## Locating the biaxial strain in the (001) plane that gives MgZnS2 (Cm) a chosen minimum direct gap

Target: a minimum direct gap of 3.978 eV for MgZnS2 (Cm), within 0.010 eV. The setting varied is biaxial strain in the (001) plane, and each run uses HSE06@PBE in GPAW 26.7.0. Structures come from an earlier relaxation with r2SCAN. Only the following settings can be calculated: -1.2, 0, +1.2 and +2.4 %.

At 0 %, the first result is 3.947 eV.

This lies below the target, and one point gives no direction. A second run at +2.4 % returns 3.639 eV.

The last step increased the distance from the target. A run at −1.2 %, on the other side, gives 3.973 eV.

That is close enough to 3.978 eV, and the search finishes here.